**The shear modulus of crystals of space group Pm and the closest match to a target**

Of 14 crystals of space group Pm, one is sought whose shear modulus comes to 23 GPa, within 2 GPa. Each candidate is calculated in turn with PET-MAD-S 1.6+D3(BJ) in UPET.

The table gives the volume per atom of the candidates, known from earlier calculations.

| candidate | volume per atom (Å³) |
|---|---|
| Ga2In2TeSe3 | 28.3 |
| Mo4TeSe2S5 | 19.5 |
| ZrPtSe2S2 | 22.2 |
| Y2AlGa3In2N8 | 13.8 |
| La2Br5Cl | 30.0 |
| Al8Te3Se3S2 | 26.6 |
| W2Mo2Te5S3 | 23.1 |
| PtSnSe2S2 | 22.2 |
| Si3GeSn2N8 | 12.3 |
| Bi4S4Br3Cl | 27.1 |
| Mg2CdHgI8 | 40.1 |
| Ga4Tl4Se7S | 27.0 |
| Sb4SeS3I4 | 30.5 |
| Bi2Sb2TeSe3S2 | 28.0 |

Among crystals of space group Pm, a larger volume per atom has mostly gone with a lower shear modulus in earlier results, and the search uses this as a guide.

For the first candidate, Mg2CdHgI8, the shear modulus comes out as 6 GPa.

The value is too low. With a smaller volume per atom of 30.5 Å³, Sb4SeS3I4 is next and gives 11 GPa.

Too low, so the search moves to a smaller volume per atom. The choice is Al8Te3Se3S2, with 26.6 Å³, which gives 16 GPa.

Since the value lies below the target, W2Mo2Te5S3 is chosen next for its smaller volume per atom of 23.1 Å³. It yields 24 GPa.

Its result meets the target of 23 GPa within the tolerance, and the search among the crystals ends.